## TlMo3Te3 (P6_3/m): volume per atom against strain along [11-20] under uniaxial stress

Which strain along [11-20] under uniaxial stress gives TlMo3Te3 (P6_3/m) a volume per atom of 25.075 Å³, to within 0.020 Å³? Calculations with PBEsol in GPAW are used to find out. Consider only -1.5, -0.75, 0, +0.75 and +1.5 %, since runs at any other setting are not possible here.

At 0 %, the calculation yields 24.882 Å³. The current result is too low. It is known that stretching a crystal usually gives it more volume. The search therefore moves to +0.75 %, which gives 24.983 Å³. A straight line through the last two runs reaches the target at about +1.43 %. The nearest available setting is +1.5 %, which gives 25.081 Å³. The value is accepted. In total, three runs were made.